# A target density for ZrNbPb2O6 (P4mm): search over the biaxial strain in the (001) plane

For ZrNbPb2O6 (P4mm), a density of 7.726 g/cm³ is wanted, within 0.020 g/cm³. The biaxial strain in the (001) plane that gives it is found from SevenNet-l3i5 calculations in SevenNet. No settings other than -1.2, 0, +1.2 and +2.4 % can be used for the runs.

At -1.2 %, a first value of 7.877 g/cm³ is obtained. 0 % is chosen next. The reason is that the current value is too high and stretching a crystal usually lowers its density. The run at 0 % gives 7.876 g/cm³. The last change helped, but not enough. So the search goes further, to +1.2 %. There, 7.788 g/cm³ is found. By a linear estimate, about +2.0 % is needed. This is rounded to +2.4 %. There, 7.666 g/cm³ is obtained. The target of 7.726 g/cm³ is bracketed by +1.2 % and +2.4 %. These settings are neighbours, so nothing lies between them. Neither result is within the tolerance. +2.4 % gives the closest value, 7.666 g/cm³. The estimate from a straight line between the two is about +1.8 %.

The table below lists each run from the text above. The order is that in which the runs were made.

```
strain (%),density (g/cm³)
-1.2,7.877
0,7.876
1.2,7.788
2.4,7.666
```